The task here is to find the biaxial strain in the (001) plane at which the density of CdO (rock salt) comes to 8.20 g/cm³, within 0.02 g/cm³. We answer it by calculation with PBEsol in the unnamed code. Calculations are available only at the following settings: -2, -1, 0, +1 and +2 %.

At 0 %, the starting point, the result is 8.27 g/cm³. The value so far is too high. Since stretching a crystal usually lowers its density, the next setting lies on the side that corrects this, and it is +2 %. It gives 8.10 g/cm³.

By a linear estimate from the two latest runs the target lies at about +0.8 %, so the next run is made at +1 %, the nearest setting available. It gives 8.19 g/cm³. With 8.19 g/cm³ at +1 % the target is met, and the search ends after three runs.